# Selecting from crystals of three elements by minimum direct gap

One candidate at a time, the minimum direct gap of 8 crystals of three elements is calculated with HSE06@PBE in GPAW until one lies within 0.1 eV of 3.1 eV. Structures used here come from an earlier relaxation with r2SCAN. Known in advance, the mean atomic mass of the candidates is shown below.

| candidate | structure | mean atomic mass (u) |
|---|---|---|
| GeSnO4 | R-3m | 42.6 |
| SrMgSe2 | P4/mmm | 67.5 |
| NaAgS | I4/mmm | 54.3 |
| AgBiO2 | R-3m | 87.2 |
| SnSiO4 | Pmn2_1 | 35.1 |
| LaInO3 | Pnma | 60.3 |
| MgGeO3 | Pnma | 29.0 |
| LiGaSe2 | I-42d | 58.7 |

For crystals of three elements, earlier results point to a link: a higher mean atomic mass usually comes with a smaller minimum direct gap. The search uses this as a guide.

For NaAgS, the first candidate, the minimum direct gap comes out as 3.5 eV. The value lies above the target, so the search turns to a higher mean atomic mass and takes LaInO3, at 60.3 u. This gives 4.3 eV. With LaInO3, the result moves away from the target, so the mean atomic mass cannot be all that matters. The search proceeds. Since the result is above the target, the next candidate has a higher mean atomic mass. The choice is AgBiO2 (87.2 u), which gives 3.1 eV. Here the search stops, since this crystal meets the target within the tolerance.